Tuning the density of states near the Fermi level of YOs2 (P6_3/mmc) by biaxial strain in the (0001) plane

The target is a density of states near the Fermi level of 0.708 states/eV per atom for YOs2 (P6_3/mmc), within 0.010 states/eV per atom. We calculate with r2SCAN in VASP 6.6.1 to locate the biaxial strain in the (0001) plane that gives it. Runs are available at -4.5, -3, -1.5 and 0 % and at no other setting.

The search begins at 0 %, which gives 0.866 states/eV per atom. With the first run at an end setting already too high, the search continues in the one direction left open. It tries -1.5 % and obtains 0.774 states/eV per atom. Drawing a straight line through the last two results places the target near -2.6 %. We take -3 %, the nearest setting we can use, and obtain 0.701 states/eV per atom. This is within the tolerance, so the search ends.